Search over biaxial strain in the (010) plane for ErHfC4 (Pmmm): the density should come to 10.85 g/cm³ within 0.01 g/cm³. Calculations: PBEsol, VASP. Only the settings 0, +0.5, +1 and +1.5 % are open for runs.

Initial setting +0.5 % gives 10.78 g/cm³.

So far the result is too low. Because stretching a crystal usually lowers its density, the search moves to 0 %. The result there is 10.86 g/cm³.

This is within the tolerance, so the search ends.